It is to be determined at which thickness of a film with (11-20) faces a mean nearest-neighbour distance of 2.082 Å ± 0.002 Å is obtained for MoC (WC type). PET-OMat-S calculations are run in UPET for this. Runs may be carried out at 5.8, 7.2, 8.7 and 10.1 Å, and at no other settings.

At 10.1 Å, a value of 2.133 Å is found in the first run. Too high a value was returned by the first run, made at an extreme setting. This left settings on a single side, of which 8.7 Å was taken next. It gave 2.120 Å.

The search is continued in the same direction, to 7.2 Å. This gives 2.110 Å. The last step went the right way but not far enough, so 5.8 Å is tried next. It gives 2.083 Å. The target of 2.082 Å is reached within the tolerance. No further settings were tried.

The runs are summarised below in the order in which they were made.

```
thickness (Å)  mean nearest-neighbour distance (Å)
10.1                                         2.133
8.7                                          2.120
7.2                                          2.110
5.8                                          2.083
```